The aim of this search is to find which of 10 crystals that contain magnesium has a minimum direct gap of 1.1 eV, within 0.2 eV. The minimum direct gap is calculated for one candidate at a time with PBE+D3(BJ) in CP2K. The table below records the mean nearest-neighbour distance of the candidates, taken from earlier calculations.

```json
[
  {"candidate": "MgSiN2", "structure": "Pna2_1", "mean nearest-neighbour distance (Å)": 1.83},
  {"candidate": "MgGeAs2", "structure": "I-42d", "mean nearest-neighbour distance (Å)": 2.49},
  {"candidate": "Mg3ZnO4", "structure": "P-43m", "mean nearest-neighbour distance (Å)": 1.99},
  {"candidate": "MgS", "structure": "rock salt", "mean nearest-neighbour distance (Å)": 2.60},
  {"candidate": "MgSiO3", "structure": "R3c", "mean nearest-neighbour distance (Å)": 1.82},
  {"candidate": "NaMgF3", "structure": "cubic perovskite", "mean nearest-neighbour distance (Å)": 2.12},
  {"candidate": "Mg4ZnSe5", "structure": "I4/m", "mean nearest-neighbour distance (Å)": 2.70},
  {"candidate": "Mg3TeSe2", "structure": "P-3m1", "mean nearest-neighbour distance (Å)": 2.79},
  {"candidate": "MgS", "structure": "zinc blende", "mean nearest-neighbour distance (Å)": 2.45},
  {"candidate": "CsMgF3", "structure": "cubic perovskite", "mean nearest-neighbour distance (Å)": 2.29}
]
```

The choice among the candidates draws on earlier results for crystals that contain magnesium, in which those with a larger mean nearest-neighbour distance mostly have a smaller minimum direct gap. The search started from NaMgF3, for which the calculated minimum direct gap is 6.5 eV. Since the value exceeds the target, the next candidate was chosen with a larger mean nearest-neighbour distance. This is Mg4ZnSe5, at 2.70 Å, and the result was 1.2 eV. This crystal is therefore the one sought, and the search is concluded after two runs.